We search 10 crystals that contain aluminium for a minimum direct gap of 1.443 eV, allowing 0.100 eV either way. One candidate at a time, the minimum direct gap is calculated with RPBE in SIESTA 5.4.2. The atomic positions and cell shapes were relaxed in advance, using PBEsol.

For every candidate, the mean atomic mass is known in advance and listed below.

| candidate | structure | mean atomic mass (u) |
|---|---|---|
| LuAlO3 | P-3m1 | 50.0 |
| Al2GaInO6 | Pm | 33.5 |
| ScAl2GaO6 | Cm | 26.5 |
| Al2GaN3 | Cmc2_1 | 27.6 |
| AlGa3In2As6 | P31m | 76.3 |
| Y2AlGa3N6 | P3m1 | 41.5 |
| AlN | zinc blende | 20.5 |
| Al5GaAs6 | P3m1 | 54.5 |
| AlGa5As6 | P31m | 68.8 |
| AlIn5AsP5 | P3m1 | 69.2 |

Earlier results show that, for crystals that contain aluminium, the minimum direct gap is mostly smaller where the mean atomic mass is higher. This is the rule we use to pick candidates.

1. Our first calculation is for AlIn5AsP5, with a result of 0.766 eV.
2. That is too low, so next we take a crystal with a lower mean atomic mass: AlGa5As6, whose mean atomic mass is 68.8 u. It gives 0.879 eV.
3. The result is below the target. We therefore move to a lower mean atomic mass and try Al5GaAs6 (54.5 u), which gives 1.468 eV.

With that, this crystal meets the target of 1.443 eV, and no further candidates need checking.